Among 14 point defects in crystals that contain germanium, a crystal is sought whose maximum gap near the Fermi level lies within 0.08 eV of 2.29 eV. The maximum gap near the Fermi level is obtained candidate by candidate from GFN1-xTB calculations in tblite. The candidates and their distances to the site's neighbours, as known from earlier calculations, are summarised below.

| candidate | crystal structure | defect | mean distance to neighbours (Å) |
|---|---|---|---|
| SiGe | R3m | B-doped, +2.4% biaxial strain in the (0001) plane, cell of 32 atoms | 2.2096 |
| Si7Ge3 | R3m | Ga-doped, cell of 30 atoms | 2.5347 |
| Si4GeC5 | Cm | B-doped, cell of 30 atoms | 2.0102 |
| Si3Ge2 | R-3m | P-doped, cell of 30 atoms | 2.4956 |
| Si2GeC3 | P3m1 | 6.25% Al | 2.0654 |
| Si3Ge | R3m | 12.5% As, +4.5% biaxial strain in the (0001) plane | 2.5201 |
| Si5Ge6Sn | C2 | Ga-doped, cell of 48 atoms | 2.5451 |
| Si7Ge | P-42m | P-doped, +2.4% biaxial strain in the (001) plane, cell of 32 atoms | 2.4247 |
| Ge3C5 | P-43m | Si-doped, cell of 64 atoms | 1.9195 |
| GeC | zinc blende | 12.5% P | 2.3197 |
| SiGe5C6 | P31m | B-doped, cell of 36 atoms | 2.0499 |
| Si3Ge4 | R3m | Sn-doped, cell of 42 atoms | 2.6447 |
| Si9Ge5 | R3m | 3.7% Sb | 2.6393 |
| Si4Ge5Sn | Imm2 | As-doped, cell of 30 atoms | 2.4877 |

Among point defects in crystals that contain germanium, earlier results indicate that a larger distance to the site's neighbours mostly goes with a smaller maximum gap near the Fermi level. The selection of candidates is guided accordingly.

The first candidate is B-doped Si4GeC5, whose maximum gap near the Fermi level comes out as 1.75 eV.

Because the result is too low, a candidate with a smaller distance to the site's neighbours followed, namely Si-doped Ge3C5 with 1.9195 Å. The calculated value is 2.36 eV.

This crystal meets the requirement, and the search is accordingly closed.